### TiO2 (rutile): finding the right share of O replaced by Br for a target distance to the site's neighbours

This search looks for the share of O replaced by Br that brings the distance to the site's neighbours of TiO2 (rutile) to 2.4992 Å (tolerance 0.0020 Å). Calculations use r2SCAN in the unnamed code. The available settings are limited to 0, 3.12, 6.25 and 12.5 %, and the answer must be sought among these.

We started at 12.5 % and got 2.5040 Å.

Since the first run already used an extreme setting and its value was too high, the search can only move one way. 6.25 % is next and gives 2.4990 Å.

This falls within the tolerance of the target, and the search ends after two runs.

By interpolation between runs, 2.4992 Å exactly would sit at about 6.50 %.